This search looked for a crystal among 11 crystals of space group P4/mmm whose density of states near the Fermi level was 0.206 states/eV per atom to within 0.020 states/eV per atom. Each candidate was calculated separately with PBE in Quantum ESPRESSO. The table below gives the known mean atomic mass of each candidate.

```json
[
  {"candidate": "FeAgPd6", "mean atomic mass (u)": 100},
  {"candidate": "SrNbAl2O6", "mean atomic mass (u)": 33},
  {"candidate": "Sn2SN", "mean atomic mass (u)": 71},
  {"candidate": "La2VCrO6", "mean atomic mass (u)": 48},
  {"candidate": "Al3Rh", "mean atomic mass (u)": 46},
  {"candidate": "TiMo3", "mean atomic mass (u)": 84},
  {"candidate": "Sc2AlGaP4", "mean atomic mass (u)": 39},
  {"candidate": "HfWO4", "mean atomic mass (u)": 71},
  {"candidate": "YCoGe5", "mean atomic mass (u)": 73},
  {"candidate": "SrCaFe2O6", "mean atomic mass (u)": 34},
  {"candidate": "LaCrSO2", "mean atomic mass (u)": 51}
]
```

In earlier results for crystals of space group P4/mmm, a higher density of states near the Fermi level was mostly found where the mean atomic mass was higher. This trend guided the search. For the first candidate, Sn2SN, the calculated density of states near the Fermi level was 0.627 states/eV per atom. Being too high, the value called for a crystal with a lower mean atomic mass. SrCaFe2O6, at 34 u, was chosen and gave 0.212 states/eV per atom. This crystal was within the tolerance of the target, and the search ended after two runs.